This search looks for the biaxial strain in the (0001) plane that gives GaN (wurtzite) an in-plane stress of -6.746 GPa, within 0.600 GPa. All runs use PBEsol in VASP. Only a fixed set of settings is available for runs, namely -1.5, -0.75, +0.75 and +1.5 %.

We start at -0.75 % and get -3.309 GPa. Running -1.5 % next gives -6.803 GPa. The choice of side comes from the fact that more stretching needs more tensile stress, and the value before it was too high.

That lands within the tolerance, so we are done after two runs. Interpolated between the runs, exactly -6.746 GPa falls at about -1.488 %.